For PbTe (NiAs type), the biaxial strain in the (0001) plane giving a mean nearest-neighbour distance of 3.3042 Å, within 0.0020 Å, is located through PBE calculations in VASP. Permitted settings for the runs are -4.5, -3, -1.5 and 0 %. Intermediate values are not available.

The first run, at -1.5 %, gives 3.2898 Å.

The value is too low. Since stretching a crystal usually moves its atoms apart, the next run uses 0 %, which gives 3.3054 Å. With this result inside the tolerance, the search ends. It took two runs.